The question is at which pressure the mean nearest-neighbour distance of CrReO6 (P4/mmm) reaches 1.829 Å, within 0.001 Å. We answer it with r2SCAN calculations in the unnamed code. We can only run the calculation at a fixed set of settings, namely 0, 2.5, 5 and 10 GPa.

Starting at 0 GPa, the result is 1.832 Å. The value so far is too high. We know that pressure usually brings the atoms closer together, so the next setting should lie on the side that corrects this. That points to 5 GPa, which gives 1.822 Å. A linear estimate from the last two points puts the target near 1.5 GPa. So we go to 2.5 GPa, the closest available setting, and get 1.827 Å. Neither 0 GPa nor 2.5 GPa gives a result within the tolerance of the goal, even though 1.829 Å lies between them and they are neighbours. The closer one is 2.5 GPa, which gives 1.827 Å. Interpolating linearly between the two results, we would expect to reach the target at about 1.5 GPa.